Matching a target band gap within a set of crystals of three elements

We search 17 crystals of three elements for one with a band gap of 3.859 eV to within 0.100 eV, running DSH calculations in the unnamed code one candidate at a time. Before these calculations, all structures had been relaxed with r2SCAN. For every candidate, the mean atomic mass is already known and listed here.

```
candidate  structure  mean atomic mass (u)
AlCuSe2     P6_3/mmc                  62.1
YSc3O6        Pmn2_1                  32.0
AlCuO2      P6_3/mmc                  30.6
Mg2TaN3         C2/m                  45.3
Ga2TeS2       I4_1md                  66.2
BaWS4         I4_1/a                  74.9
CrBiO3           R3c                  61.8
CdCN2           R-3m                  38.1
ZnGeO3           R-3                  37.2
AlCuS2      P6_3/mmc                  38.7
BaSrO4          Cmmm                  48.2
ZnCd3S4        I-42m                  66.4
Ga2TeSe2      I4_1md                  85.0
TaCd2N3         C2/m                  74.6
CaWS4         I4_1/a                  58.7
YScO3         Pmn2_1                  36.4
Y7ScO12           Pm                  43.0
```

For crystals of three elements, earlier results suggest a simple guide: a higher mean atomic mass usually comes with a smaller band gap. The search begins with AlCuSe2, which gives 2.211 eV. With the result below the target, the next choice is Y7ScO12, which has a lower mean atomic mass of 43.0 u. Its result is 5.468 eV. From a straight line through the last two points, the target should sit at a mean atomic mass of about 52.4 u. BaSrO4, at 48.2 u, is the closest one left and gives 6.190 eV. With BaSrO4, the result went the wrong way, so the mean atomic mass clearly is not the whole story. We keep searching. With the result above the target, the next choice is CrBiO3, which has a higher mean atomic mass of 61.8 u. Its result is 3.851 eV. This crystal is the one we were looking for, and the search stops here.